# A wanted electron affinity among films that contain selenium

Here 11 films that contain selenium are searched for an electron affinity of 2.858 eV, within 0.050 eV. r2SCAN+D3(BJ) runs in VASP 6.6.1 take them one after another. Before these calculations, all structures had been relaxed with PBE. For each candidate, earlier calculations have already given the band gap:

\begin{tabular}{lrrr}
\hline
candidate & crystal structure & film & band gap (eV) \\
\hline
CdHgSeS(11-20) & – & 9 Å, S at the surface & 1.42 \\
In2SeS2(100) & C2 & 9.9 Å & 1.26 \\
MgCd4Se5(11-20) & R3m & 4.4 Å & 2.45 \\
HgCdSe2(11-20) & – & 9 Å, Se at the surface & 1.35 \\
Bi2Sb2Te3Se3(010) & Cm & 8.4 Å & 1.32 \\
Ge5Se4O6(0001) & – & 10 Å, Se at the surface & 0.17 \\
BiSb3Te5Se(010) & Cm & 8.5 Å & 1.03 \\
Mg2SeS(11-20) & P3m1 & 6.2 Å & 3.55 \\
GeSe2(110) & I-42d & 12.9 Å & 1.71 \\
CdHgTeSe(11-20) & – & 9 Å, Te at the surface & 1.46 \\
CdHg4Se5(100) & I-4m2 & 4.4 Å & 1.45 \\
\hline
\end{tabular}

Among films that contain selenium, those with a larger band gap mostly have a smaller electron affinity, according to earlier results. The choice follows that. First up: CdHgSeS(11-20). Result: 4.540 eV. The last result is above the target, so the search moves to a larger band gap. MgCd4Se5(11-20), with 2.45 eV, gives 3.691 eV. The last two points suggest, on a straight line, a band gap of about 3.46 eV. With 3.55 eV, Mg2SeS(11-20) is the closest remaining choice, giving 2.826 eV. With this result, the crystal sought is identified.